A search of crystals that contain barium for a prescribed formation energy

Calculations with PBEsol in Quantum ESPRESSO are made, one candidate after another, to find which of 12 crystals that contain barium reaches a formation energy of -0.424 eV/atom within 0.100 eV/atom. Previous calculations have established the volume per atom of all candidates. The values are collected in the table that follows.

```
candidate	structure	volume per atom (Å³)
BaSrScSbO6	R3	13.37
BaIn4	I4/mmm	29.36
BaGeO3	P6_3mc	14.10
Ba2SrTi3O9	Cmmm	12.27
Ba2ZrTiO6	Fm-3m	13.51
BaZrFe2O6	P4/mmm	10.68
Ba2Hg	I4/mmm	42.60
BaSrPb2O6	Imm2	15.22
BaPbS2O6	P2_1/m	15.37
Ba2TiNbO6	Fm-3m	13.09
Ba2HfTiO6	Fm-3m	13.45
BaSrTi2O6	P4mm	12.26
```

The selection is guided by a trend found earlier for crystals that contain barium: those with a larger volume per atom tend to have a higher formation energy.

1. For BaPbS2O6, the first candidate, the calculation yields -1.813 eV/atom.
2. Since the value is too low, BaIn4 is calculated next, its volume per atom (29.36 Å³) being larger. The result is -0.394 eV/atom.

This crystal is the one sought, and the search concludes after two runs.